Finding the biaxial strain in the (001) plane that gives In2Ni3Cu3Sb2 (Pmm2) the wanted mean nearest-neighbour distance

We want to find the biaxial strain in the (001) plane at which In2Ni3Cu3Sb2 (Pmm2) has a mean nearest-neighbour distance of 2.4666 Å, within 0.0020 Å. The runs are done with PBEsol in VASP 6.6.1. Keep in mind that calculations are available only at -3.6, -2.4, -1.2 and 0 %, so the answer has to be one of these settings.

A first run at 0 % gives 2.4918 Å. So far the result is too high. Recall that stretching a crystal usually moves its atoms apart. Following that, we try -2.4 % next and obtain 2.4669 Å. The result lies within the tolerance, and we are done.